## Search for a specified formation energy among crystals that contain vanadium

Among 10 crystals that contain vanadium, a crystal with a formation energy of −2.31 eV/atom within 0.08 eV/atom is sought. The formation energy is obtained for one candidate after another from LDA calculations in GPAW. Values of the mean nearest-neighbour distance from earlier calculations are available for all candidates and are tabulated below.

```
candidate           mean nearest-neighbour distance (Å)
TaV2N3 (P-6m2)                                     2.08
V2CO (R-3m)                                        2.02
Ti2VMoSi8 (P4/mmm)                                 2.56
SrVSeO2 (P4/mmm)                                   2.21
VGe2 (I4/mmm)                                      2.61
V6PN2 (P312)                                       2.00
VO (rock salt)                                     2.05
LaYV2O8 (I-4m2)                                    1.80
TiVGe2 (Pmm2)                                      2.60
VInO4 (Cmcm)                                       1.76
```

Earlier results for crystals that contain vanadium show that those with a larger mean nearest-neighbour distance mostly have a higher formation energy. This guides the choice of the next candidate.

1. The first candidate is V2CO, whose formation energy comes out as −1.38 eV/atom.
2. The result lies above the target, so VInO4 is taken next because of its smaller mean nearest-neighbour distance of 1.76 Å. It gives −2.34 eV/atom.

This is the crystal that was sought, and the search ends.